At which biaxial strain in the (100) plane does the density of ZrSb2 (Fddd) reach 7.95 g/cm³, within 0.01 g/cm³? Calculations with PBE in VASP answer this. We can run the calculation at -2.25, -1.5, -0.75 and 0 % only.

The first run is at -1.5 %. It gives 8.02 g/cm³. The value so far is too high. We know that stretching a crystal usually lowers its density. So the next setting is -0.75 %. It gives 7.95 g/cm³. The result is close enough to 7.95 g/cm³. The search ends after two runs.